The question is which of 15 crystals that contain sulfur has a band gap of 3.39 eV, within 0.10 eV. We calculate the band gap with PBEsol in GPAW, one candidate at a time. One thing to keep in mind: the structures were relaxed beforehand with a different method, r2SCAN. For each candidate the mean atomic mass is already available, as listed below.

| candidate | structure | mean atomic mass (u) |
|---|---|---|
| Zn3CdTeSe2S | Cm | 78.27 |
| NaCu4S4 | P-3m1 | 45.05 |
| Pb2TeS | P4/mmm | 143.51 |
| CdPbSeS | P4/mmm | 107.66 |
| InCuSeS | Pmm2 | 72.35 |
| Zn3CdTe2S2 | Cmm2 | 78.48 |
| NaHSO4 | P2_1/c | 17.15 |
| Ag2GeS3 | Imm2 | 64.09 |
| BeAu2SnS4 | I-4 | 81.24 |
| HgPbSeS | P4/mmm | 129.71 |
| BaTiS3 | P3m1 | 56.28 |
| ZnS | P6_3mc | 48.72 |
| PtS | P4_2/mmc | 113.57 |
| Pb4Se3S | Pmmm | 137.22 |
| MgS | NiAs type | 28.18 |

Earlier results for crystals that contain sulfur show that those with a higher mean atomic mass mostly have a smaller band gap. That gives us a way to choose the next candidate.

For the first run we take NaHSO4 and get 5.86 eV.

Too high. We go to a higher mean atomic mass and take Zn3CdTeSe2S, whose mean atomic mass is 78.27 u. That gives 0.78 eV.

The linear estimate says a mean atomic mass of about 46.87 u. The best match left is NaCu4S4, with 45.05 u, and it comes out at 0.00 eV.

Against what the rule of thumb suggests, NaCu4S4 takes us further from the target, which shows the mean atomic mass isn't the whole story. Since that's too low, we look for a lower mean atomic mass. For MgS the mean atomic mass is 28.18 u, and the result is 3.40 eV.

That is within the tolerance, so this crystal is the one we were looking for, found after four runs.